We want a crystal with a shear modulus of 8 GPa, to within 1 GPa, from a list of 13 crystals that contain cadmium. The calculations, with PBEsol in VASP 6.6.1, go one candidate at a time.

Earlier calculations already provide the mean nearest-neighbour distance of each candidate, as listed below.

```
candidate    structure  mean nearest-neighbour distance (Å)
Be3CdTe4         P-43m                                 2.50
BeCd2Te3          P3m1                                 2.62
BeCd3Se2S2        P3m1                                 2.41
Cd4TeSeS2         Pmm2                                 2.59
Cd4SeS3          P-43m                                 2.54
SrHf2CdO6        Fm-3m                                 2.21
In2Cd             C2/m                                 3.14
MgCdHgTe3         P3m1                                 2.80
Cd4Te3Se            Cm                                 2.73
MgZnCd2Te4        P3m1                                 2.74
Zn2Cd2TeS3         R3m                                 2.43
MgCd3Te2SeS       Pmm2                                 2.63
ZnCdTeSe          Pmm2                                 2.56
```

In earlier results for crystals that contain cadmium, the mean nearest-neighbour distance and the shear modulus have mostly moved in opposite directions, so that a larger mean nearest-neighbour distance meant a lower shear modulus. The search follows this trend.

The first candidate is Be3CdTe4, whose shear modulus comes out at 28 GPa. The result is above the target. Turning to a crystal with a larger mean nearest-neighbour distance, we pick Cd4Te3Se (2.73 Å) and get 14 GPa. A straight line through the last two results puts the target at a mean nearest-neighbour distance of about 2.83 Å. Of the candidates left, MgCdHgTe3 comes nearest (2.80 Å), and it gives 13 GPa. The last result lies above the target, which calls for a larger mean nearest-neighbour distance. The candidate In2Cd, at 3.14 Å, yields 4 GPa. So the search ends without finding the crystal it was looking for. Taken together, the earlier results and the search rule narrow the mean nearest-neighbour distance down to between 2.80 Å and 3.14 Å, a window that none of the remaining candidates enters. The nearest approach to the target of 8 GPa was made by In2Cd, with 4 GPa.